**Which biaxial strain in the (10-10) plane brings SiBPN4 (R3) to the wanted volume per atom**

Here is how I looked for the biaxial strain in the (10-10) plane that brings the volume per atom of SiBPN4 (R3) to 12.64 Å³, within 0.04 Å³. All runs used PBEsol in the unnamed code. Keep in mind that the calculations can only be done at 0, +1.5, +3 and +4.5 %.

The first run, at 0 %, gave 11.82 Å³. With the current value too low, and given that stretching a crystal usually gives it more volume, the sensible next step was +1.5 %. It produced 12.09 Å³. Going by a straight line through the last two points, about +4.6 % should hit the target. The nearest setting, +4.5 %, gave 12.66 Å³. With that, the target of 12.64 Å³ is met within the tolerance, and the search is done.